The aim is to find the biaxial strain in the (111) plane that brings the volume per atom of BP (zinc blende) to 11.57 Å³ with a tolerance of 0.04 Å³. Calculations are carried out at the r2SCAN+D3(BJ) level in GPAW. No settings other than -3.6, -2.4, -1.2 and 0 % were included in the calculations.

Starting at −3.6 %, we obtain 10.80 Å³. The present value is too low. Because stretching a crystal usually gives it more volume, the appropriate next setting is −1.2 %, and this yields 11.29 Å³. A linear estimate from the two latest runs gives approximately +0.2 %. Running at the nearest available setting, 0 %, yields 11.54 Å³. This value meets the target within the tolerance, and no further calculations are required.